I look among 13 crystals that contain aluminium for one with a Grüneisen parameter of 2.124 within 0.080, calculating each candidate in turn with PET-OMAD-S in UPET.

I list below the bulk modulus of each candidate, as known from earlier calculations.

| candidate | bulk modulus (GPa) |
|---|---|
| Al3PN2 (I-4m2) | 143.73 |
| AlRu2Mo (Heusler) | 251.68 |
| HfAlPd2 (Heusler) | 158.10 |
| Al4AsP3 (P3m1) | 80.04 |
| InAlN2 (P3m1) | 159.30 |
| TiAlIrRu (F-43m) | 220.70 |
| Al2Cu (Cmcm) | 97.48 |
| Al2GaP3 (I-4m2) | 81.34 |
| Al2NiMo (Heusler) | 160.74 |
| Sc2AlNi3 (P-3m1) | 124.40 |
| Al4SbAs3 (P3m1) | 61.79 |
| AlGa2Cu3O6 (C2/m) | 167.52 |
| AlIn2P3 (I-4m2) | 70.94 |

Earlier results for crystals that contain aluminium show that those with a higher bulk modulus mostly have a larger Grüneisen parameter. I used this to choose among the candidates.

1. The first candidate is AlIn2P3, with a Grüneisen parameter of 0.518.
2. That is too low, so I take a crystal with a higher bulk modulus next: Al2NiMo, with 160.74 GPa. It gives 1.995.
3. From a straight line through the last two points, the target should lie at a bulk modulus of about 168.58 GPa. Among the remaining crystals, AlGa2Cu3O6 at 167.52 GPa is closest. It gives 1.038.
4. The result for AlGa2Cu3O6 moved away from the target, against the rule of thumb, so the bulk modulus is not all that counts. I continue the search. To bring the value up, I pick AlRu2Mo, with a higher bulk modulus (251.68 GPa), and get 2.158.

So this crystal is the one I was looking for, found after four runs.